Looking for the right maximum zone-centre phonon frequency without LO shift among crystals of space group P3m1 that contain selenium

Among 10 crystals of space group P3m1 that contain selenium, the aim is one with a maximum zone-centre phonon frequency without LO shift of 153 cm⁻¹, give or take 10 cm⁻¹. The maximum zone-centre phonon frequency without LO shift is calculated with PBEsol in VASP 6.6.1 for one candidate after another. The table below lists the mean nearest-neighbour distance of each candidate, taken from earlier calculations.

```
candidate	mean nearest-neighbour distance (Å)
GeSn2Te2Se	2.941
ZnCd5Se3S3	2.516
Mg3HgSe2S2	2.509
Zn2Cd2TeSe3	2.530
Zn2CdHgSe4	2.515
Y2CdSe4	2.649
BeCd2Te2Se	2.572
Mg4Hg2Te3Se3	2.653
ZnSnSeS	2.485
Zn2Be2SeS3	2.204
```

For crystals of space group P3m1 that contain selenium, earlier calculations suggest that the maximum zone-centre phonon frequency without LO shift is mostly lower when the mean nearest-neighbour distance is larger. The choice of candidates follows that trend.

1. First up is Mg3HgSe2S2, with a result of 361 cm⁻¹.
2. Too high, then. Next is GeSn2Te2Se, whose mean nearest-neighbour distance of 2.941 Å is larger, and it yields 157 cm⁻¹.

That matches the target of 153 cm⁻¹, so this crystal is the one sought.